At which share of Se replaced by S does the mean nearest-neighbour distance of AlAgSe2 (I-42d) come to 2.34 Å, within 0.01 Å? This was answered with PBEsol calculations in the unnamed code. Runs were possible only at 0, 25, 50, 75 and 100 %.

The first run, at 50 %, gave 2.36 Å.

The value was above the target. With a single run the direction was unknown, so a second run followed at 75 %, giving 2.34 Å.

That met the target of 2.34 Å within the tolerance, which closed the search.